**Searching crystals that contain oxygen for a given volume per atom**

Which of 11 crystals that contain oxygen has a volume per atom of 14.8 Å³, within 0.2 Å³? This is answered by calculating the volume per atom of one candidate at a time, with optB88-vdW in SIESTA.

Each candidate's mean atomic mass was available from the start and is listed below.

```
candidate	structure	mean atomic mass (u)
Sr2ZrTiO6	P4/mcc	41.0
Ba3TaRhO7	I4mm	67.3
SrSn2PbO6	P4/mmm	62.8
LuSiO	R-3m	73.0
KAlMo2O8	P-3m1	32.2
Zn2GeO4	Cmmm	38.2
ZnPbO2	P4mm	76.1
MgCO3	R-3c	16.9
K2SrTa2O7	I4/mmm	53.3
GeSn3O8	Cm	46.4
Ni2SBr2O	Pmm2	54.2
```

Among crystals that contain oxygen, earlier results suggest that a higher mean atomic mass mostly goes with a larger volume per atom. The search uses this to choose the next candidate.

The first candidate is GeSn3O8, and its volume per atom comes out as 14.1 Å³. That is below the target. The next candidate therefore has a higher mean atomic mass: K2SrTa2O7, at 53.3 u, which gives 14.5 Å³. The last result is too low, so a crystal with a higher mean atomic mass is next: Ni2SBr2O, whose mean atomic mass is 54.2 u. It gives 18.3 Å³. This search did not find a matching crystal in three runs. Its results, read together with the search rule, place the wanted mean atomic mass between 53.3 u and 54.2 u. No untried candidate has a mean atomic mass within those bounds. The closest value obtained was 14.5 Å³, for K2SrTa2O7.